Using r2SCAN-L in VASP, I calculated the density for one candidate at a time, to find which of 10 crystals of three elements reaches 8.0 g/cm³ within 0.2 g/cm³. For all candidates the mean atomic mass was already available, as follows:

| candidate | mean atomic mass (u) |
|---|---|
| CaMnO2 (P4/mmm) | 31.8 |
| MgCrN2 (P6_3/mmc) | 26.1 |
| Al3RhRu2 (P4/mmm) | 64.3 |
| In2Ge2O7 (C2/m) | 44.3 |
| La2CuO4 (I4/mmm) | 57.9 |
| MgScZn2 (Heusler) | 50.0 |
| HfSiO4 (I4_1/amd) | 45.1 |
| CsYSe2 (R-3m) | 94.9 |
| AlCu2Mo3 (P4/mmm) | 73.7 |
| W2SiGe (Cmmm) | 117.1 |

To choose the next candidate, I relied on earlier results for crystals of three elements: those with a higher mean atomic mass mostly show a higher density.

For In2Ge2O7, the first candidate, the result was 5.6 g/cm³. That is too low, so I took a crystal with a higher mean atomic mass next: AlCu2Mo3, with a mean atomic mass of 73.7 u. It gave 8.6 g/cm³. A straight line through the last two results puts the target at a mean atomic mass of about 67.8 u. Of the candidates left, Al3RhRu2 comes nearest, at 64.3 u, and it gave 8.0 g/cm³. This crystal is therefore the one sought, found after three runs.